Searching crystals with the rutile structure for a target formation energy

The aim is to find, among 8 crystals with the rutile structure, one whose formation energy is -1.2200 eV/atom to within 0.0900 eV/atom. Each candidate is calculated in turn with SevenNet-0, using SevenNet. From earlier calculations, the volume per atom is already known for every candidate:

```
candidate  volume per atom (Å³)
IrO2                      11.00
HfO2                      12.72
SiO2                       8.03
IrSe2                     20.79
TaO2                      11.98
IrS2                      17.56
SbO2                      13.72
RuO2                      10.80
```

To pick the next candidate, it helps that in earlier results for crystals with the rutile structure, those with a larger volume per atom mostly had a higher formation energy.

To start, we calculate IrS2 and get -0.3181 eV/atom. The result is too high, so the next volume per atom should be smaller. SbO2 has 13.72 Å³. It gives -1.2656 eV/atom. The calculation for SbO2 gives -1.2656 eV/atom and meets the target. The search took two runs.